**Finding the biaxial strain in the (10-10) plane at which AlInO3 (R32) reaches a target density**

Target: a density of 5.832 g/cm³ (tolerance 0.010 g/cm³) for AlInO3 (R32), to be reached by adjusting the biaxial strain in the (10-10) plane. Method PBEsol, code Quantum ESPRESSO. Only the settings -2, -1, 0, +1 and +2 % are available for runs.

Starting at -2 % gives 6.116 g/cm³. Stretching a crystal usually lowers its density. With the value too high, 0 % is the next setting, and it yields 5.977 g/cm³. A linear estimate from the last two runs puts the target near +2.1 %. The next run is at +2 %, the closest setting available, and gives 5.837 g/cm³. This is within the tolerance, and the search ends after three runs.